The aim was to find, among 10 crystals of space group P-3m1, a crystal with a density of states near the Fermi level of 0.183 states/eV per atom within 0.020 states/eV per atom. Calculations used rev-vdW-DF2 in CP2K 2026.2, one candidate after another. We list below the mean nearest-neighbour distance of each candidate. The values come from earlier calculations.

| candidate | mean nearest-neighbour distance (Å) |
|---|---|
| ZrTi2N3 | 2.164 |
| Nb3C2 | 2.175 |
| Zr3C2 | 2.280 |
| Al3Pd2 | 2.547 |
| Ge2Sb2Te5 | 3.038 |
| ZrW2N3 | 2.168 |
| ZrTi2C3 | 2.214 |
| Zr2TiC3 | 2.281 |
| Zr2TaC3 | 2.288 |
| Ta3C2 | 2.175 |

Among crystals of space group P-3m1, a larger mean nearest-neighbour distance mostly goes with a lower density of states near the Fermi level, according to earlier results. This trend guided the search.

ZrTi2N3 was calculated first. It gives 0.367 states/eV per atom. To lower the result, we chose Al3Pd2, whose mean nearest-neighbour distance is larger (2.547 Å). This gives 0.235 states/eV per atom. The value is too high. The next candidate, Ge2Sb2Te5, has a larger mean nearest-neighbour distance of 3.038 Å and gives 0.100 states/eV per atom. The search ends here with no result. The mean nearest-neighbour distance sought lies between 2.547 Å and 3.038 Å, as follows from the computed values and the search rule. None of the uncomputed candidates falls in this window. The closest result remains that of Al3Pd2, at 0.235 states/eV per atom, against a target of 0.183 states/eV per atom.